## Minimum direct gap across crystals of four elements: search for a target value

Goal: a minimum direct gap of 1.48 eV (tolerance 0.07 eV) among 8 crystals of four elements. Method: PBEsol in VASP, one candidate per run.

From earlier calculations I already have the formation energy for every candidate, as shown in the following table.

```
candidate           formation energy (eV/atom)
Mg3HgSeS3 (Pm)                         −1.0714
Sc2AlInN4 (R-3m)                       −1.2627
Na2Be2SbAs (P-6m2)                     −0.2274
La2YAlO6 (P3m1)                        −3.1446
InCo3PbS2 (R-3m)                       −0.3601
BaSrNCl (R3m)                          −1.4510
YAlGaN3 (P3m1)                         −1.0363
AlGa2BAs4 (Pm)                         −0.1435
```

For crystals of four elements, earlier results show that a higher formation energy mostly goes with a smaller minimum direct gap, and I choose the next candidate on that basis.

1. I started with La2YAlO6 and obtained 2.86 eV.
2. To bring the value down, I picked BaSrNCl, with a higher formation energy (−1.4510 eV/atom), and got 1.46 eV.

This crystal is the one I was looking for.